Using SIESTA with revPBE+D3(BJ), we calculate the maximum zone-centre phonon frequency without LO shift of 8 crystals of space group R3m one at a time, until one reaches 813 cm⁻¹ within 20 cm⁻¹.

Earlier calculations give the volume per atom of each candidate, listed below.

| candidate | volume per atom (Å³) |
|---|---|
| GaInAs2 | 26.01 |
| SrMgTeSe | 27.47 |
| MgGeN2 | 12.15 |
| ZnSiN2 | 10.42 |
| GaInP2 | 22.88 |
| GaInN2 | 13.78 |
| CaMgTeSe | 25.15 |
| GaInSb2 | 32.06 |

For crystals of space group R3m, earlier results mostly pair a larger volume per atom with a lower maximum zone-centre phonon frequency without LO shift. Candidates are picked with this in mind.

1. The first candidate is SrMgTeSe, with a maximum zone-centre phonon frequency without LO shift of 251 cm⁻¹.
2. Below target, so we choose a smaller volume per atom. MgGeN2 (12.15 Å³) gives 804 cm⁻¹.

With 804 cm⁻¹, MgGeN2 reaches the target of 813 cm⁻¹. This took two runs.